## Biaxial strain in the (0001) plane as a route to a target maximum atomic spin moment in Al3Co4Si (R3)

Calculations with PBE in VASP are used to find at which biaxial strain in the (0001) plane the maximum atomic spin moment of Al3Co4Si (R3) comes to 0.35 μB, within 0.01 μB. Runs could be performed at -0.8, 0, +0.8 and +1.6 % and at no other settings.

A first calculation at 0 % gives 0.39 μB. Too high as it stands, the result leaves the direction open, so the next run is placed at +0.8 %. It gives 0.43 μB.

On a straight line through the two latest results, the target falls at about -0.80 %, and the run at -0.8 %, the nearest available setting, gives 0.36 μB. The result falls within the tolerance, which concluded the search.